This brief records a search for the thickness of a film with (100) faces that brings the mean nearest-neighbour distance of RuTe2 (Pnnm) to 2.5494 Å, to within 0.0030 Å, using PET-OMAD-S as implemented in UPET 0.3.1. The admissible settings are limited to 5.3, 8, 10.7 and 13.4 Å.

The search begins at 10.7 Å, which gives 2.5643 Å.
This is too high. As a single run does not show which direction to take, a second run is made at 8 Å. It gives 2.5503 Å.
The target is thereby reached within the tolerance, which ends the search after a total of two runs.